This section looks for a density of 3.8 g/cm³ among 14 crystals of four elements, with a tolerance of 0.2 g/cm³. Calculations use MACE-MPA-0 in MACE 0.3.16 and are done one by one. The table below gives the known mean atomic mass for each candidate.

| candidate | mean atomic mass (u) |
|---|---|
| ZrTiMoSi6 (P2) | 45 |
| Hf3Ti2Nb2C7 (Imm2) | 64 |
| AlGaIn6Te8 (Amm2) | 113 |
| MgInAgSe3 (Cm) | 81 |
| MgSc4ZnO8 (F-43m) | 28 |
| ScAl2B3N6 (P31m) | 18 |
| GaIn4As2P3 (R3m) | 77 |
| MnCdCoSi (P4mm) | 64 |
| YSc2AlN4 (P1) | 33 |
| LaFePtSi2 (I-4m2) | 89 |
| Mn3Ga2Co6Si (P-3m1) | 57 |
| MgCuSn2H6 (Amm2) | 33 |
| Sr2LaTaN4 (C2/m) | 69 |
| NiPd2IrGe2 (P4/nmm) | 102 |

In earlier results for crystals of four elements, mean atomic mass and density mostly rise together. We pick candidates with this in mind. The search begins with GaIn4As2P3. The calculated density is 4.8 g/cm³. The result exceeds the target. We move to Hf3Ti2Nb2C7, with a lower mean atomic mass of 64 u, and get 9.2 g/cm³. Hf3Ti2Nb2C7 did not follow the expected trend. Its result moved away from the target, so the mean atomic mass does not explain everything. The search continues. To bring the value down, a crystal with a lower mean atomic mass is chosen. This is ScAl2B3N6 (18 u), which gives 3.4 g/cm³. A linear estimate from the last two results gives a mean atomic mass of about 21 u. The closest remaining candidate is MgSc4ZnO8 (28 u), which gives 3.8 g/cm³. This is the crystal sought. The search ends after four runs.